Finding the share of K replaced by Rb that gives KF (rock salt) the required Poisson's ratio

Target: a Poisson's ratio of 0.283 for KF (rock salt), within 0.001. Setting varied: share of K replaced by Rb. Method: PBEsol in Quantum ESPRESSO 7.5. Keep in mind that the calculations are available at 0, 25, 50, 75 and 100 % and at no other settings.

A first calculation at 25 % returns 0.278.

This falls short of the target, but the direction of change is not yet known. A run at 75 % gives 0.284. This is acceptably close to the target of 0.283, so the search is complete.